We want to find the biaxial strain in the (001) plane at which NaF (rock salt) has an in-plane stress of -1.76 GPa, within 0.20 GPa. The runs are done with SevenNet-l3i5 in SevenNet. Keep in mind that calculations are available only at -1.6, -0.8, +0.8 and +1.6 %, so the answer has to be one of these settings.

Starting at +1.6 %, we find 1.36 GPa. So far the result is too high. Recall that more stretching needs more tensile stress. Following that, we try -0.8 % next and obtain -0.81 GPa. The linear estimate through the last two runs is about -1.85 %. At -1.6 %, the nearest setting available, the result is -1.72 GPa. This is within the tolerance, so the search stops here.